Calculations with MACE-MPA-0+D3(BJ) in MACE, made one candidate at a time, are used to find which of 10 crystals with the wurtzite structure reaches an elastic constant C11 of 911 GPa, within 6 GPa. Here are the candidates alongside their mean nearest-neighbour distance, as found in earlier calculations.

```
candidate	mean nearest-neighbour distance (Å)
CdTe	2.83
LiCl	2.36
GaSb	2.65
ZnS	2.33
ZnO	1.99
BN	1.55
HgSe	2.68
CdO	2.21
ZnSe	2.46
InAs	2.65
```

Among crystals with the wurtzite structure, a larger mean nearest-neighbour distance has usually gone together with a lower elastic constant C11. That pattern steers the search.

For LiCl, the first crystal calculated, the elastic constant C11 is 37 GPa. Since the value is below the target, a crystal with a smaller mean nearest-neighbour distance comes next. ZnO, whose mean nearest-neighbour distance is 1.99 Å, yields 198 GPa. That is too low, so the next candidate should have a smaller mean nearest-neighbour distance: BN, with 1.55 Å. It gives 915 GPa. That settles it: this is the crystal that meets the target of 911 GPa.